Which of 13 crystals of space group P31m that contain selenium has a Young's modulus of 64 GPa? A deviation of up to 2 GPa is accepted. The Young's modulus is computed with Stillinger-Weber in LAMMPS, for one crystal after another.

Each candidate has a mean nearest-neighbour distance from earlier calculations. These values are collected in the following table.

```
candidate       mean nearest-neighbour distance (Å)
Zn3Hg3TeSe2S3                                 2.446
Zn6Te3SeS2                                    2.453
Cd6SeS5                                       2.533
Zn3Hg3TeSe5                                   2.519
CdHg5Se6                                      2.628
Cd12TeSe2S9                                   2.541
Cd3Hg3TeSe2S3                                 2.568
Zn3CdHg2Te3Se3                                2.593
Hg6Te3SeS2                                    2.619
Zn6Cd6TeSe2S9                                 2.415
Cd6Se5S                                       2.583
Zn5CdTe3Se3                                   2.522
Cd6Te3SeS2                                    2.615
```

Among crystals of space group P31m that contain selenium, a larger mean nearest-neighbour distance mostly goes with a lower Young's modulus. The search uses this to choose the next candidate.

The search starts with Zn5CdTe3Se3. The result is 78 GPa. Since the value is too high, the next crystal needs a larger mean nearest-neighbour distance. Cd6Se5S has a mean nearest-neighbour distance of 2.583 Å. Its calculated value is 82 GPa. Cd6Se5S breaks the expected tendency. Its result is further from the target than before. The mean nearest-neighbour distance is therefore not the only factor. Since the value is too high, the next crystal needs a larger mean nearest-neighbour distance. CdHg5Se6 has a mean nearest-neighbour distance of 2.628 Å. Its calculated value is 55 GPa. The linear estimate through the last two points is a mean nearest-neighbour distance of about 2.613 Å. No remaining candidate matches it exactly. Cd6Te3SeS2 is nearest, at 2.615 Å, and gives 65 GPa. This crystal is the one that was looked for. The search ends here.